This page records a search for the number of layers that brings the band gap of GaInSe2 (P-3m1) to 1.21 eV (tolerance 0.05 eV), using r2SCAN+D3(BJ) in GPAW. I used structures that had already been relaxed with PBE+D3(BJ). I have 1, 2, 3 and 4 layers to choose from when setting up runs, and nothing in between.

Starting at 4 layers, I get 1.07 eV. The next run uses 2 layers and gives 1.44 eV. I chose it because the first run, made at the extreme setting, gave a result that was too low, so only settings on one side were left.

Since 2 layers and 4 layers bracket the target, the next run is at 3 layers, between them, giving 1.22 eV. That is close enough to 1.21 eV, so I ended the search here.